Goal: an effective electron mass of 0.440 mₑ, within 0.010 mₑ. Candidates: 14 crystals of space group R-3m that contain nitrogen. Method: PBE in CP2K, one candidate per run. The crystal structures were relaxed beforehand with a different method, PBEsol. The minimum direct gap of every candidate is known from earlier calculations. Here they are.

| candidate | minimum direct gap (eV) |
|---|---|
| Ge5SnN8 | 1.38 |
| Y2Sc2InN5 | 1.21 |
| Y4InN5 | 1.14 |
| Sc4GaN5 | 1.33 |
| Sc2Al2InN5 | 2.33 |
| SiGe5N8 | 2.20 |
| Ga4InN5 | 0.89 |
| ZrCdN2 | 2.30 |
| Sc3Ga2N5 | 1.60 |
| Al4InN5 | 3.27 |
| ScAl2GaN4 | 2.21 |
| Y2ScGaN4 | 1.40 |
| Y2ScInN4 | 1.48 |
| Hf2AgN3 | 2.00 |

Earlier results for crystals of space group R-3m that contain nitrogen show that a larger minimum direct gap mostly goes with a larger effective electron mass. We use this to choose.

The first candidate is Ge5SnN8. Its effective electron mass comes out as 0.171 mₑ. That is too low. So a crystal with a larger minimum direct gap is next: Sc2Al2InN5, with 2.33 eV. It gives 0.536 mₑ. Draw a straight line through the last two results. It meets the target at a minimum direct gap of about 2.08 eV. So we try Hf2AgN3, whose minimum direct gap is 2.00 eV. It gives 0.444 mₑ. This crystal fits. The search stops here.